**Setting the minimum direct gap of GaCuO2 (P6_3/mmc) by biaxial strain in the (0001) plane**

The target is a minimum direct gap of 1.63 eV for GaCuO2 (P6_3/mmc), within 0.01 eV. I varied the biaxial strain in the (0001) plane and calculated each setting with RPBE in SIESTA. The crystal structures had been relaxed beforehand with PBEsol, a different method from the one used here. The settings available to me are 0, +1, +2 and +3 %, and nothing in between.

The first run, at +1 %, gives 1.73 eV. That is too high. One run doesn't show which way to go, so I made a second one at 0 %. It gives 1.78 eV. A straight line through the last two runs reaches the target at about +3.0 %. The nearest available setting is +3 %, which gives 1.61 eV. The target is bracketed by +1 % and +3 %. A run at +2 %, between the two, gives 1.67 eV. No setting meets the tolerance. +2 % and +3 % are neighbours, and the target of 1.63 eV falls between their results. Both miss it by too much. The nearest is +3 % at 1.61 eV. Interpolating linearly, the target would be reached near +2.7 %.